We look for the share of Ge replaced by Si that brings the lattice parameter a of Mg2Ge (antifluorite) to 6.3240 Å, to within 0.0020 Å, with PBEsol calculations run in VASP 6.6.1. You can run the calculation at 0, 25, 50, 75 and 100 %, but at no other setting.

At 0 %, the first result is 6.3587 Å. The first run used an end setting of the range and its result was too high, so only settings on one side remain. The next is 25 %, which gives 6.3495 Å. A straight line through the last two results points to roughly 94 %. We take 100 %, the nearest setting available, and get 6.3243 Å. The result is close enough to 6.3240 Å, and the search ends here.